This study searches among 8 crystals that contain magnesium for one with an effective hole mass of 0.232 mₑ, to within 0.010 mₑ, calculating candidates one by one with revPBE in GPAW. The calculations start from structures that had previously been relaxed with PBE. Previous calculations supply the band gap of all candidates, as shown in the table below.

<table>
<tr><th>candidate</th><th>band gap (eV)</th></tr>
<tr><td>MgHgS2 (R3m)</td><td>0.8</td></tr>
<tr><td>Mg6TeSe5 (P3m1)</td><td>1.7</td></tr>
<tr><td>Mg3Zn2CdSe6 (P3m1)</td><td>1.3</td></tr>
<tr><td>Mg2Zn2SeS3 (P3m1)</td><td>1.8</td></tr>
<tr><td>BaSrMg4As4 (P-3m1)</td><td>1.2</td></tr>
<tr><td>BaSrMg4P4 (P-3m1)</td><td>1.3</td></tr>
<tr><td>BaSrMg4Sb4 (P-3m1)</td><td>0.9</td></tr>
<tr><td>Mg2SO4 (P2/c)</td><td>1.3</td></tr>
</table>

The search is guided by a trend seen in earlier results for crystals that contain magnesium, where a larger band gap mostly comes with a larger effective hole mass. The first calculation, for Mg2Zn2SeS3, yields an effective hole mass of 0.446 mₑ. Since the last result is too high, BaSrMg4As4 is chosen next for its smaller band gap of 1.2 eV. The calculation gives 0.261 mₑ. The result lies above the target, so the next choice is BaSrMg4Sb4, with a smaller band gap of 0.9 eV. This gives 0.234 mₑ. BaSrMg4Sb4 meets the target of 0.232 mₑ with 0.234 mₑ, after three runs.